Which of 11 crystals that contain nickel has a longitudinal speed of sound of 3.855 km/s, within 0.040 km/s? We calculate the longitudinal speed of sound one candidate at a time with EAM in LAMMPS.

Each candidate's mean atomic mass is already available, as shown below.

| candidate | mean atomic mass (u) |
|---|---|
| NiCu2Ag (R3m) | 73.4 |
| Co2NiCu2 (Immm) | 60.7 |
| Fe2Ni5Pt (Pmmm) | 75.0 |
| Co2Ni3Pd (P3m1) | 66.7 |
| CoNiPd (I4mm) | 74.7 |
| FeNiPt (Imm2) | 103.2 |
| ZrNi3 (Cu3Au type) | 66.8 |
| Fe3Co3Ni2 (P2/c) | 57.7 |
| Ta8Ni3Pt (I4_122) | 151.6 |
| FeNiPdPt (R3m) | 104.0 |
| AlNiCu3 (R3m) | 55.3 |

We are guided by a trend from earlier results for crystals that contain nickel: a higher mean atomic mass mostly comes with a lower longitudinal speed of sound.

1. Fe2Ni5Pt comes first, and its longitudinal speed of sound is 4.846 km/s.
2. The value is above the target. The next candidate should have a higher mean atomic mass. Ta8Ni3Pt has 151.6 u, and it gives 3.882 km/s.

This is the crystal we were after, which completes the search.